The search covers 13 crystals of space group P-43m. Sought: a minimum direct gap of 1.99 eV within 0.10 eV, calculated with PBE in FLEUR, one candidate per run. The structures used here were first relaxed with PBEsol.

Known in advance for all candidates: the mean atomic mass.

```
candidate   mean atomic mass (u)
Cd4Se3S                       90
InB3N4                        25
Ga3InN4                       48
NbCu3Te4                      99
GaAl3As4                      56
Be4TeSe3                      50
Al3InAs4                      62
Na3LiBr4                      49
YGa3N4                        44
RbHfCu3Se4                    86
AlIn3N4                       53
Si3SnC4                       31
SrLiIn3P4                     63
```

Among crystals of space group P-43m, those with a higher mean atomic mass have mostly had a smaller minimum direct gap in earlier results. The choice follows this trend. For RbHfCu3Se4, calculated first, the result is 1.37 eV. A lower mean atomic mass should raise the result. Candidate SrLiIn3P4 (63 u) gives 0.49 eV. The result for SrLiIn3P4 moved away from the target, against the rule of thumb. The mean atomic mass is not all that counts. Since the value is below the target, InB3N4 follows, with its lower mean atomic mass of 25 u. It gives 3.43 eV. Linear estimate from the last two results: mean atomic mass about 44 u. Closest remaining candidate YGa3N4 (44 u) gives 1.92 eV. The target was 1.99 eV, and this crystal meets it. Search stopped after four runs.